The aim is to find the strain along [100] under uniaxial stress at which Mn2PdPt (Pmmm) attains a maximum atomic spin moment of 3.459 μB, to within 0.004 μB. Calculations with PBEsol in GPAW 26.7.0 provide the answer. Runs are available at 0, +1.2, +2.4 and +3.6 % and at no other settings.

At 0 %, the first calculation yields 3.431 μB. With the first run at the edge of the range and its value too low, every remaining candidate lies on one side. The search turns to +2.4 % and obtains 3.487 μB. A straight line through the last two runs reaches the target at about +1.2 %. The nearest available setting is +1.2 %, and it gives 3.460 μB. This is within the tolerance of the target value, so the search ends.